Calculations with PET-OMat-S in UPET show at which biaxial strain in the (001) plane the volume per atom of PdSi (Pnma) comes to 14.963 Å³, within 0.020 Å³. The available settings are -0.75, 0, +0.75 and +1.5 %. No others can be used.

A first run at 0 % gives 15.055 Å³. The value so far is too high. It is known that stretching a crystal usually gives it more volume. The next run therefore used -0.75 % and gave 14.958 Å³. The value falls within the tolerance. The search took two runs in all.